**Screening crystals of four elements by effective hole mass**

We searched 11 crystals of four elements for an effective hole mass of 0.198 mₑ (tolerance 0.030 mₑ), calculating one candidate after another with PBEsol in VASP. The band gap of each candidate is already known from earlier calculations:

```
candidate    structure  band gap (eV)
Al5Sb3AsP          R3m          0.302
Al3Ga2SbAs4      I-4m2          0.840
HfSnSe2S2           C2          0.982
Mg2Hg2Te3S        Pmm2          0.365
TiGe4SnO8         P2/m          0.936
CaY2TeSe3           Pm          0.889
TaNbBi2O8         P2/c          2.744
Al3Ga2As3P2       Imm2          1.284
YSc2GaN4          Pmmm          0.454
Mg2GeSn2O8        C2/m          1.705
MgZrInIr         F-43m          0.758
```

Earlier results for crystals of four elements suggest that the effective hole mass is mostly larger where the band gap is larger, and the search uses this as a guide. The search starts with TaNbBi2O8, giving 0.687 mₑ. The result is above the target, so we moved to Mg2GeSn2O8, whose band gap is smaller at 1.705 eV. It gives 6.740 mₑ. The rule of thumb fails for Mg2GeSn2O8, whose result moved away from the target. Clearly the band gap is not the whole story, and the search continues. We continue with Al5Sb3AsP, whose band gap is smaller at 0.302 eV, because the last result is too high. This yields 0.208 mₑ. This is the crystal sought, so the search ends here.